Target: a net spin moment per atom of 1.58 μB, within 0.07 μB, among 10 crystals of space group P4/mmm. Candidates were calculated one by one with vdW-DF-cx in SIESTA. Before the calculations, the structures were relaxed using PBEsol. Previous calculations provide the density of states near the Fermi level for every candidate, listed below.

```
candidate  DOS within 0.2 eV of the Fermi level (states/eV per atom)
CaTi3O6                                                         0.38
KLaRu2O6                                                        0.69
Fe6AgPt                                                         1.04
Co3Ir                                                           1.39
SrTi3O6                                                         0.42
Co3Cu                                                           1.12
Fe6CuPt                                                         1.18
Fe6PdPt                                                         1.12
BaTi3O6                                                         0.40
Fe6AuPt                                                         1.00
```

Among earlier results for crystals of space group P4/mmm, those with a higher density of states near the Fermi level mostly have a larger net spin moment per atom, which guides the choice here. Starting with Fe6PdPt, we obtain 2.08 μB. Too high. A lower density of states near the Fermi level should help, so Fe6AuPt (1.00 states/eV per atom) comes next, giving 2.02 μB. The value is too high, so the next candidate, KLaRu2O6, has a lower density of states near the Fermi level (0.69 states/eV per atom). It yields 0.00 μB. No crystal was found. On the evidence gathered and the rule steering the search, the density of states near the Fermi level ought to lie between 0.69 states/eV per atom and 1.00 states/eV per atom, and no untried candidate has a density of states near the Fermi level in that range. The best result was Fe6AuPt's, at 2.02 μB.